We have been determining, by calculation with r2SCAN in the unnamed code, which pressure gives CuSn (NiAs type) a density of 8.31 g/cm³ to within 0.02 g/cm³. The calculations could only be carried out at 0, 2, 4 and 6 GPa, so the answer has to be read from these settings.

A first run at 0 GPa yielded 8.14 g/cm³. Since pressure raises the density, and the value found so far was too low, the search shifted to 2 GPa, where the result was 8.31 g/cm³. Since this is within the tolerance, the search was complete.